I wanted to find the share of Ca replaced by Zn at which the bulk modulus of CaO (rock salt) reaches 161.6 GPa, within 3.0 GPa, using PET-OMAD-S calculations in UPET 0.3.1. I can only run calculations at the following settings: 0, 25, 75 and 100 %.

I started at 0 % and obtained 109.9 GPa.

Because the first result was too low at the extreme setting, only one side of the range is left to search. I took 75 % next and obtained 161.7 GPa.

The result lies within the tolerance of the target, so no further runs are needed.